The change in volume per atom of Na3CuI4 (R-3m) is calculated at several values of pressure with PBE in VASP 6.6.1, until it reaches −5.542 % to within 0.400 %. Results can only be obtained for 0.5, 1, 1.5 and 2 GPa.

The search begins at 0.5 GPa, which gives −2.330 %.

With the first result too high at an end of the range, only one side of the settings was left to try. Setting 1 GPa came next and yielded −4.298 %.

A straight line through the last two runs reaches the target at about 1.32 GPa. The nearest available setting is 1.5 GPa, which gives −6.224 %.

The target of −5.542 % falls between the results of two adjacent settings, 1 GPa and 1.5 GPa, and no available setting lies between these. Neither result is within the tolerance. The best available is 1.5 GPa, giving −6.224 %, and a straight-line estimate places the target near 1.32 GPa.

Below is the full set of runs, listed in the order performed.

| pressure (GPa) | change in volume (%) |
|---|---|
| 0.5 | −2.330 |
| 1 | −4.298 |
| 1.5 | −6.224 |